Search over biaxial strain in the (0001) plane for the wanted maximum zone-centre phonon frequency without LO shift of Si3Ge (R3m)

For Si3Ge (R3m), we are looking for the biaxial strain in the (0001) plane that gives a maximum zone-centre phonon frequency without LO shift of 476.6 cm⁻¹ within 0.6 cm⁻¹. Each run is a PET-MAD-S 1.6 calculation in UPET. Only 0, +1.5, +3 and +4.5 % are open to us as settings for the runs.

Starting from 0 %, we get 494.9 cm⁻¹. A value that is too high from the very end of the range narrows things down to one side. Our next run therefore used +3 %, and it returned 478.2 cm⁻¹. Right direction, not far enough yet. Going on to +4.5 %, we get 476.7 cm⁻¹. With that inside the tolerance, we can stop. The search used three runs altogether.

All runs from this round are collected below, oldest first.

```
strain (%)  max. phonon at Γ, no LO shift (cm⁻¹)
0                                          494.9
3                                          478.2
4.5                                        476.7
```